This part of the data set records a search for the pressure that brings the volume per atom of Ba3Ti2TaO9 (P4/mmm) to 13.00 Å³, to within 0.03 Å³, using calculations with PBE in SIESTA. The settings available for runs are 0, 3, 6 and 9 GPa, and each run uses exactly one of them.

Starting at 9 GPa, the value obtained is 12.78 Å³.

The value so far was too low, and since pressure lowers the volume per atom, the search moved to 6 GPa, which gave 12.98 Å³. This is within the tolerance of the target, so the search ended here after two runs.